Dependence of the band gap of CdSe (zinc blende) on the thickness of a film with (110) faces

The aim here is to find the thickness of a film with (110) faces that gives CdSe (zinc blende) a band gap of 1.20 eV within 0.02 eV. All calculations were done with revPBE in GPAW. Before these calculations, I relaxed all structures with PBE. Only 6.6, 8.8, 11 and 13.2 Å can be used as settings.

At 8.8 Å, the first calculation yields 1.42 eV.
The first result exceeds the target. To find out which way to go, I made a second run at 6.6 Å and obtained 1.53 eV.
The change went the wrong way. Turning to the other side, at 11 Å, gives 1.28 eV.
Since the last step did not go far enough, I moved on to 13.2 Å and obtained 1.20 eV.
The value is within the tolerance, so the search was complete after four runs.

The table below lists all runs described above, in the order in which I carried them out.

\begin{tabular}{lr}
\hline
thickness (Å) & band gap (eV) \\
\hline
8.8 & 1.42 \\
6.6 & 1.53 \\
11 & 1.28 \\
13.2 & 1.20 \\
\hline
\end{tabular}